Selecting from nitrogen-doped crystals that contain oxygen by their substitution energies

The aim of this search is to find which of 15 nitrogen-doped crystals that contain oxygen has a substitution energy of 2.47 eV, within 0.10 eV. The substitution energy is calculated with LDA in VASP for one candidate at a time.

Earlier calculations give the change in volume per atom for each candidate, as shown in the following table.

\begin{tabular}{lrrr}
\hline
candidate & crystal structure & defect & change in volume (\%) \\
\hline
Zr3HfO8 & Pmm2 & N-doped, cell of 24 atoms & 0.61 \\
SrCaO2 & R-3m & N-doped, cell of 28 atoms & 0.76 \\
La3YO6 & P3m1 & N-doped, cell of 30 atoms & 0.57 \\
Na2SiO3 & Cmc2\_1 & N-doped, cell of 36 atoms & 0.88 \\
Cu2O & Pn-3m & N-doped, cell of 24 atoms & -0.38 \\
MgZn4CdO6 & P3m1 & N-doped, cell of 36 atoms & 0.00 \\
VO2 & P4\_2/mnm & N-doped, cell of 24 atoms & 0.37 \\
TaNbO5 & Pm & N-doped, cell of 28 atoms & -0.34 \\
CuO & P4\_2/mmc & N-doped, cell of 32 atoms & -0.30 \\
Ba2SrSn3O9 & P-3m1 & N-doped, cell of 30 atoms & 0.68 \\
Rb3TaO8 & I-42m & N-doped, cell of 24 atoms & 0.96 \\
FeH2SO5 & C2/c & N-doped, cell of 36 atoms & -3.11 \\
MgSiO3 & C2/m & N-doped, cell of 30 atoms & 1.12 \\
ZrHfTi2O8 & Cmm2 & N-doped, cell of 24 atoms & 0.85 \\
CaHf2O5 & Cmcm & N-doped, cell of 32 atoms & 0.63 \\
\hline
\end{tabular}

The choice was guided by a trend seen in earlier results for nitrogen-doped crystals that contain oxygen, namely that a larger change in volume per atom mostly comes with a higher substitution energy. Starting with N-doped La3YO6, the calculated substitution energy is 5.65 eV. With the result too high, N-doped Cu2O is chosen next for its smaller change in volume per atom of -0.38 %. It gives 2.49 eV. Since this lies within the tolerance, the crystal in question is the one sought, and the search stops after two runs.